For Ba2ZrPbO6 (Fm-3m), the biaxial strain in the (111) plane is varied until the calculated in-plane stress equals 3.842 GPa within 0.400 GPa. All runs use r2SCAN in VASP 6.6.1. Only the following settings can be evaluated: -1.5, -0.75, +0.75 and +1.5 %.

The first run, at -1.5 %, gives -4.198 GPa. At this stage the result is too low. It is known that more stretching needs more tensile stress. The search therefore moves to -0.75 %, where the value is -2.062 GPa. Drawing a straight line through the two most recent results gives an estimate of about +1.32 %. At +1.5 %, the nearest setting available, the value is 3.895 GPa. This satisfies the tolerance, and the search is concluded.